Search over thickness of a film with (11-20) faces for a chosen ionisation energy of Al2CS (R3m)

I want to know at which thickness of a film with (11-20) faces the ionisation energy of Al2CS (R3m) reaches 4.83 eV, within 0.01 eV. I answer this with r2SCAN calculations in the unnamed plane-wave code. The available runs cover 3.5, 6.9, 10.4 and 13.8 Å and nothing in between.

My first calculation is at 6.9 Å. It gives 4.91 eV. Since the result is too high and one point gives no direction, I add a run at 3.5 Å. It gives 4.99 eV.

The last step went the wrong way, so I try 13.8 Å, on the other side. It gives 4.79 eV. The target lies between the results at 6.9 Å and 13.8 Å, so I run 10.4 Å, between them. It gives 4.82 eV. This result meets the target within the tolerance, and four runs were enough.